Finding the biaxial strain in the (0001) plane at which TaS2 (R3m) reaches a chosen mean nearest-neighbour distance

Suppose we need TaS2 (R3m) with a mean nearest-neighbour distance of 2.481 Å, within 0.002 Å. Which biaxial strain in the (0001) plane achieves this? Calculations with rev-vdW-DF2 in CP2K 2026.2 will tell. Calculations are available only at the following settings: -2, -1, 0, +1 and +2 %.

Starting at 0 %, the calculation yields 2.471 Å. Physics tells us that stretching a crystal usually moves its atoms apart. With the current value too low, the search moves to +2 %, which gives 2.489 Å. Drawing a straight line through the last two points gives an estimate of about +1.1 %. We run the nearest setting, +1 %, and get 2.480 Å. Here the result meets the target within the tolerance, and the search is complete after three runs.